# Finding the strain along [001] under uniaxial stress that gives AlAs (zinc blende) a set transverse strain

At which strain along [001] under uniaxial stress does the transverse strain of AlAs (zinc blende) come to -0.245 %? We accept results within 0.050 %. The calculations use revPBE in ABINIT 10.8.3. The runs are limited to -1.6, -0.8, +0.8 and +1.6 %.

We start at +1.6 %. The result is -0.486 %.

The result was too low, so the setting had to change. From physics, a crystal that is stretched in one direction usually shrinks across it. This points to +0.8 %, which gave -0.246 %.

The target of -0.245 % is met at +0.8 %, with -0.246 %. In total we made two runs.